### Which of the crystals of space group Cm has the effective hole mass I am after

Goal: among 12 crystals of space group Cm, one with an effective hole mass of 0.65 mₑ, within 0.10 mₑ. I run PBE in CP2K 2026.2 on the candidates one after the other. Listing the minimum direct gap of each candidate, taken from calculations done before:

| candidate | minimum direct gap (eV) |
|---|---|
| SrSiGe2S5 | 1.1 |
| Ga3InP4 | 0.9 |
| Al2Ga2GeO8 | 2.7 |
| Ge6SnTe6Se | 0.5 |
| GeSnSb4S8 | 0.5 |
| Zr2HfTiO8 | 3.0 |
| LiPSe2 | 0.3 |
| AlGa4As5 | 0.4 |
| InBN2 | 0.8 |
| Al2InN3 | 1.6 |
| AlGaSe3 | 0.8 |
| Al2InAsP2 | 1.6 |

I go by a trend among crystals of space group Cm: a larger minimum direct gap usually comes with a larger effective hole mass.

Candidate 1 is AlGa4As5. Result: 0.07 mₑ. The result is below the target, so I picked InBN2, with a larger minimum direct gap of 0.8 eV. Result: 0.36 mₑ. By a straight line through the last two points, the target lies at a minimum direct gap of about 1.2 eV. Of the candidates left, SrSiGe2S5 is closest with 1.1 eV. It gives 0.73 mₑ. This is within tolerance, so the search ends here after three runs.